Runs with PBEsol in VASP 6.6.1 are to find the biaxial strain in the (10-10) plane at which the mean nearest-neighbour distance of TaNb2Ru9 (P-3m1) is 2.680 Å, within 0.003 Å. The settings are limited to -2.4, -1.6, -0.8 and 0 %.

Beginning at −0.8 %: 2.701 Å.

Stretching a crystal usually moves its atoms apart. With the value too high, this points to −2.4 %, which gives 2.658 Å.

A straight line through the last two runs reaches the target near −1.58 %. The nearest available setting is −1.6 %, which gives 2.679 Å.

This lies within tolerance. No further runs are needed.